Target: a Fermi velocity of 10.3 ×10⁵ m/s ± 0.1 ×10⁵ m/s for InTe (rock salt). Runs with PBE in VASP 6.6.1 vary the pressure until the target is met. Runs are possible only at 0, 2, 4, 6 and 8 GPa.

The first try uses 0 GPa and yields 9.2 ×10⁵ m/s.

The opening run takes an extreme setting. Its value comes out too low, so only the settings on one side stay in play. Next is 2 GPa, which gives 9.7 ×10⁵ m/s.

A straight line through the last two runs reaches the target near 4.4 GPa. The nearest available setting is 4 GPa, which gives 10.2 ×10⁵ m/s.

The target of 10.3 ×10⁵ m/s is reached at 4 GPa, where the value is 10.2 ×10⁵ m/s.